For CuAg5Sn2 (Pmm2), we look for the shear strain between [010] and [100] that gives a mean nearest-neighbour distance of 2.925 Å, to within 0.002 Å. Each run is a PBE calculation in GPAW. The choice is restricted to 0, +2.25, +4.5 and +6.75 %, since these are the only settings at which a run can be made.

We begin at +4.5 % and obtain 2.900 Å.

The value is too low, but from one run we cannot tell the direction. So we try 0 %, which gives 2.925 Å. This result lies within the tolerance, which completes the search.